**Pressure and the lattice parameter c of SiO2 (I4/mmm)**

We seek the pressure at which SiO2 (I4/mmm) has a lattice parameter c of 5.114 Å, within 0.002 Å. The answer comes from non-SCC DFTB calculations in DFTB+ 25.1. Only the settings 0, 3, 6, 9 and 12 GPa are available for runs.

At 0 GPa, the first run yields 5.159 Å. The value so far is too high. It is known that pressure usually shortens the lattice parameters. The next run therefore used 3 GPa and gave 5.142 Å.

A linear estimate from the last two runs points to about 7.9 GPa. We run the closest setting, 9 GPa, and get 5.119 Å. The step helped but was too small. Going on to 12 GPa gives 5.114 Å. The value falls within the tolerance. The search took four runs in all.